Candidates from 8 tin-doped crystals that contain nickel are calculated one by one with PET-OMAD-S in UPET 0.3.1 until one has a change in volume per atom of 2.49 % within 0.08 %.

Previously calculated distances to the site's neighbours of the candidates are given in the table below.

| candidate | crystal structure | defect | mean distance to neighbours (Å) |
|---|---|---|---|
| AlNi | R-3m | Sn-doped, cell of 32 atoms | 2.6749 |
| Co3NiSi8 | Pm-3m | Sn-doped, cell of 24 atoms | 2.4223 |
| Al2Ni | CdI2 type | Sn-doped, cell of 27 atoms | 2.5738 |
| NiSb | NiAs type | Sn-doped, cell of 32 atoms | 2.6121 |
| Co2NiS4 | spinel | Sn-doped, cell of 28 atoms | 2.4946 |
| Al8NiCuMo2 | P4/mmm | Sn-doped, cell of 24 atoms | 2.8780 |
| CoNiSi4 | R-3m | Sn-doped, cell of 24 atoms | 2.6143 |
| CoNi3Si8 | Pmmm | Sn-doped, cell of 24 atoms | 2.4534 |

Since earlier results for tin-doped crystals that contain nickel show that a larger distance to the site's neighbours mostly goes with a smaller change in volume per atom, the choice follows this trend.

Sn-doped NiSb comes first and gives -0.11 %. The value falls short of the target, so Sn-doped Co3NiSi8, with a smaller distance to the site's neighbours of 2.4223 Å, comes next and gives 3.30 %. A straight line through the last two points gives a distance to the site's neighbours of about 2.4674 Å. We take Sn-doped CoNi3Si8, whose distance to the site's neighbours of 2.4534 Å is nearest among those left, and obtain 3.39 %. Contrary to the rule of thumb, the result moved away from the target with Sn-doped CoNi3Si8. Factors other than the distance to the site's neighbours play a role, and we go on. Being too high, the result calls for a larger distance to the site's neighbours. Sn-doped Al2Ni, with 2.5738 Å, gives 2.54 %. This result is within tolerance of the target, so this is the crystal sought.